At what biaxial strain in the (010) plane is the density of Ta2O5 (Cmmm) equal to 7.392 g/cm³, within 0.030 g/cm³? PET-MAD-S 1.6 calculations in UPET 0.3.1 give the answer. The search is limited to -1.2, 0, +1.2 and +2.4 %, as runs at other settings are not possible.

Starting at 0 % gives 7.605 g/cm³. The value so far is too high. Since stretching a crystal usually lowers its density, the next setting is +2.4 %. It gives 7.347 g/cm³. Since the target falls between 0 % and +2.4 %, a run at +1.2 % follows. It gives 7.474 g/cm³. No setting meets the target. +1.2 % and +2.4 % are neighbours, and the target lies between their results, but neither is within the tolerance. The closest is +2.4 %, with 7.347 g/cm³. A straight line between the two results reaches 7.392 g/cm³ at about +2.0 %.

Below are the runs in sequence, as described above.

| strain (%) | density (g/cm³) |
|---|---|
| 0 | 7.605 |
| 2.4 | 7.347 |
| 1.2 | 7.474 |